The goal is a volume per atom of 16.26 Å³ for SrCaZn5Ni5 (Cmm2), with a tolerance of 0.02 Å³, and the setting we vary is the strain along [100] under uniaxial stress. Each run is a PBE calculation in VASP. The set of possible runs is limited to -3, -1.5, 0, +1.5 and +3 %.

Our first setting is −1.5 %, and it gives 15.90 Å³. The value so far is too low. We know that stretching a crystal usually gives it more volume, so the next setting should lie on the side that corrects this. That points to +1.5 %, which gives 16.14 Å³. If we draw a straight line through the last two runs, it reaches the target at about +3.0 %. The nearest setting we can use is +3 %, and that gives 16.25 Å³. That meets the target of 16.26 Å³ within the tolerance. The search took three runs in total.